The strain normal to the plane of HfRh3Ir3As4 (Amm2) is to reach −2.538 %, within 0.300 %, by choice of the biaxial strain in the (100) plane. Runs use PBE in VASP 6.6.1. Runs are possible only at the following settings: -2, -1, +1 and +2 %.

Starting at −1 % gives 1.271 %. The current value is too high. It is known that a crystal that is stretched in a plane usually gets thinner across it. The next setting is therefore +1 %, giving −1.296 %. A linear estimate through the last two results gives about +2.0 %. Nearest available is +2 %: −2.706 %. That meets the target: +2 %, with −2.706 %.